This entry documents a search for the thickness of a film with (110) faces at which FeSi (CsCl type) attains a surface energy of 2.14 J/m² (tolerance 0.01 J/m²), using LDA in the unnamed plane-wave code. The search is restricted to the computed settings, namely 5.8, 9.7, 13.5 and 17.4 Å.

Starting at 5.8 Å, the value obtained is 2.26 J/m².

A value that is too high at the outermost setting leaves only one direction open. This was the outcome of the first run, and the search continued with 13.5 Å, which gave 2.09 J/m².

The results at 5.8 Å and 13.5 Å bracket the target. A run at the intermediate setting 9.7 Å gives 2.14 J/m².

This value lies within the tolerance of the target, and the search stops after three runs.